At which biaxial strain in the (100) plane does the volume per atom of TaAl3 (I4/mmm) come to 15.395 Å³, within 0.020 Å³? I answered this with calculations using r2SCAN in VASP 6.6.1. Only -1.5, -1, -0.5 and 0 % can be used as settings.

The first run, at 0 %, gives 15.621 Å³. I found the value to be too high. As stretching a crystal usually gives it more volume, the next setting to try was -0.5 %, and it gave 15.511 Å³.

Drawing a straight line through the two most recent results puts the target at roughly -1.03 %. The nearest setting I can use is -1 %. It gives 15.401 Å³. That is close enough to the target of 15.395 Å³, and no further runs were needed.